### Maximum zone-centre phonon frequency without LO shift among crystals that contain zinc

The target is a maximum zone-centre phonon frequency without LO shift of 338 cm⁻¹, within 20 cm⁻¹. The candidates are 14 crystals that contain zinc. They are calculated one after the other with MACE-MPA-0 in MACE 0.3.16. The mean atomic mass is known for every candidate. It is given below:

\begin{tabular}{lr}
\hline
candidate & mean atomic mass (u) \\
\hline
MnZnCd2S4 (Cm) & 59 \\
CaZnO2 (Pmmn) & 34 \\
Zn3SnO4 (P3m1) & 47 \\
ZnP2 (Pna2\_1) & 42 \\
ZnCdTeSe (P3m1) & 96 \\
ZnSn3S4 (P3m1) & 69 \\
MgZnGeO3 (P3m1) & 35 \\
Zn2NCl (P-4m2) & 45 \\
ScZn2PN4 (I-4) & 33 \\
ZnCdTeSe (R3m) & 96 \\
Zn4As2Se (P-6m2) & 70 \\
MgZn3Se2S2 (P3m1) & 55 \\
Zn2CdTe2O (Cm) & 86 \\
YTaZnRe (F-43m) & 130 \\
\hline
\end{tabular}

For crystals that contain zinc, mean atomic mass and maximum zone-centre phonon frequency without LO shift mostly move in opposite directions in earlier results. A higher mean atomic mass thus points to a lower maximum zone-centre phonon frequency without LO shift. This rule is limited to crystals that contain zinc. We start with ZnP2, which gives 377 cm⁻¹. Above target. We move to a higher mean atomic mass and calculate Zn2NCl, at 45 u. This gives 490 cm⁻¹. The result for Zn2NCl moved away from the target, against the rule of thumb. So the mean atomic mass is not all that counts. The search continues. Since the result is too high, the next choice is Zn4As2Se, with a higher mean atomic mass of 70 u. The calculation gives 304 cm⁻¹. A straight line through the two latest results hits the target at a mean atomic mass of roughly 65 u. The best match left is ZnSn3S4 with 69 u. Its value is 298 cm⁻¹. Contrary to the rule of thumb, ZnSn3S4 moved the result away from the target. The mean atomic mass does not account for everything. More candidates follow. Since the result is too low, the next choice is MgZn3Se2S2, with a lower mean atomic mass of 55 u. The calculation gives 346 cm⁻¹. This crystal is the one we were looking for. The search ends after five runs.